I want to find which of 10 crystals of space group Cm has a mean nearest-neighbour distance of 2.5207 Å, within 0.0300 Å. I calculate the mean nearest-neighbour distance for one candidate at a time with PBEsol in GPAW 26.7.0.

For each candidate I already have the mean atomic mass:

| candidate | mean atomic mass (u) |
|---|---|
| Co2CuAg | 72.3 |
| TaAsP | 95.6 |
| Si4Ge5Pb | 68.3 |
| GePbN2O | 64.8 |
| Ni3Cu5 | 61.7 |
| TaAgW3 | 168.1 |
| MgCdO2 | 42.2 |
| HfGeSn2As4 | 98.5 |
| Si4Ge5Sn3C4 | 55.0 |
| GeSnTe2 | 111.6 |

Previous results for crystals of space group Cm link a higher mean atomic mass with a larger mean nearest-neighbour distance in most cases, and I choose the next candidate with that in mind.

I started with TaAgW3 and got 2.7015 Å. Too high. I moved to GeSnTe2, whose mean atomic mass is lower (111.6 u), and got 2.9183 Å. I expected GeSnTe2 to come closer, but it moved away. The mean atomic mass does not tell the whole story. To bring the value down I chose GePbN2O, whose mean atomic mass of 64.8 u is lower. Its result is 1.9028 Å. The last two results point, along a straight line, to a mean atomic mass near 93.3 u. I ran TaAsP, whose mean atomic mass is 95.6 u, and got 2.5131 Å. Close enough to 2.5207 Å. This is the one.